The question here is which pressure gives BaF2 (fluorite) a density of 5.73 g/cm³, within 0.03 g/cm³, and we settled it with LDA calculations in ABINIT 10.8.3. The available runs are restricted to 0, 4, 8 and 12 GPa, and intermediate settings were not computed.

At 0 GPa, the starting point, the result is 5.23 g/cm³. It is known that pressure raises the density. As the value so far is too low, the search turned to 4 GPa, where the result was 5.50 g/cm³. A linear estimate from the last two runs points to about 7.4 GPa. We used 8 GPa, as near to this as possible, and found 5.73 g/cm³. With this the target of 5.73 g/cm³ is met within the tolerance, and the search is complete.

Taken together, the runs described above are shown in the table below in the sequence in which they were done.

```
pressure (GPa)  density (g/cm³)
0                          5.23
4                          5.50
8                          5.73
```